The question was at which pressure the mean nearest-neighbour distance of Au2IO3 (R-3m) reached 2.162 Å, within 0.004 Å. It was answered with PBEsol calculations in VASP. Runs were available for 0, 4, 8 and 12 GPa, and only for these.

The run at 0 GPa came first and yielded 2.201 Å. The result up to this point was too high, and pressure usually brings the atoms closer together. The search accordingly moved to 4 GPa, where the value was 2.174 Å. Since the last step had not gone far enough, the search continued to 8 GPa. The result was 2.153 Å. The closest result was 2.153 Å, obtained with 8 GPa. No setting fell within the tolerance: the neighbouring settings 4 GPa and 8 GPa gave results on either side of 2.162 Å, and a straight line between them reached it at about 6.3 GPa.